## Selecting among crystals of space group F-43m by formation energy

Calculations with VASP 6.6.1 at the PBE+U level are applied to 17 crystals of space group F-43m, one at a time, to find a crystal whose formation energy is -1.663 eV/atom within 0.070 eV/atom.

The following table records the mean atomic mass, already known for every candidate.

\begin{tabular}{lr}
\hline
candidate & mean atomic mass (u) \\
\hline
FeCu4F7 & 36.9 \\
ZnCr4PdO8 & 36.3 \\
MnNi5O8 & 34.0 \\
Eu3Tb5In2Pt2 & 155.9 \\
Eu4AlTl & 139.9 \\
La5Gd3Ir2Pb2 & 163.8 \\
TiNi4SiO8 & 31.3 \\
Eu4MgPt & 137.9 \\
Eu4TlIr & 167.4 \\
Gd4ZnPt & 148.2 \\
Gd4MgPt & 141.4 \\
ZnCr4CuO8 & 33.2 \\
Mn4Sn4O13 & 43.0 \\
MgMnFe4O8 & 30.8 \\
MnZnFe4O8 & 33.7 \\
Na4CrF7 & 23.1 \\
Gd4InIr & 156.0 \\
\hline
\end{tabular}

Among crystals of space group F-43m, earlier results indicate that a higher mean atomic mass mostly goes together with a higher formation energy, which served as a guide in selecting the next candidate. Beginning with Eu3Tb5In2Pt2, one obtains a formation energy of -0.616 eV/atom. As the result exceeds the target, the search turns to a crystal with a lower mean atomic mass, namely FeCu4F7 (36.9 u), and obtains -1.660 eV/atom. This value matches the target of -1.663 eV/atom within the tolerance, so this crystal is the one sought.